At what share of S replaced by Se does the lattice parameter c of Cd4TeS3 (Pmm2) reach 6.1397 Å, to within 0.0100 Å? We answer this with calculations using r2SCAN in VASP. Only the settings 0, 33.3, 66.7 and 100 % can be computed. Intermediate values are not available.

We begin at 33.3 % and obtain 6.0745 Å. Since the result is too low and its trend is not yet known, a second calculation is carried out at 0 %, giving 6.0101 Å. A linear estimate from the last two runs puts the target at roughly 67 %. The nearest setting we can use is 66.7 %, and there the result is 6.1452 Å. This meets the target of 6.1397 Å within the tolerance, and the search ends after three runs.